Selection of a crystal with a required Young's modulus from crystals of four elements

From a set of 10 crystals of four elements, a crystal with a Young's modulus of 212.58 GPa (tolerance 7.00 GPa) is sought. The calculations are carried out with PET-OMat-S+D3(BJ) in UPET, for one candidate at a time. The following table lists the mean nearest-neighbour distance of the candidates, taken from previous calculations.

| candidate | structure | mean nearest-neighbour distance (Å) |
|---|---|---|
| MgCd2Te2Se | P3m1 | 2.70 |
| Sr2Al3InS8 | Pm | 2.38 |
| Zn3Cd3Te4S2 | Pm | 2.55 |
| Na2GaCoO4 | C2/m | 2.05 |
| AlGa2In3P6 | P3m1 | 2.42 |
| Mg3HgSeS3 | P3m1 | 2.47 |
| WMoSe3S | Cm | 2.49 |
| Al3In3As5P | P3m1 | 2.49 |
| Cu2HgGeTe4 | I-42m | 2.60 |
| BaZr2PbO6 | P4/mmm | 2.26 |

In earlier results for crystals of four elements, those with a larger mean nearest-neighbour distance have, for the most part, a lower Young's modulus. The selection of candidates takes this into account.

Calculated first, Zn3Cd3Te4S2 gives a Young's modulus of 46.55 GPa. With the value too low, Na2GaCoO4 is chosen next for its smaller mean nearest-neighbour distance of 2.05 Å. The calculation returns 208.23 GPa. With this result inside the tolerance, the crystal sought has been found after two runs.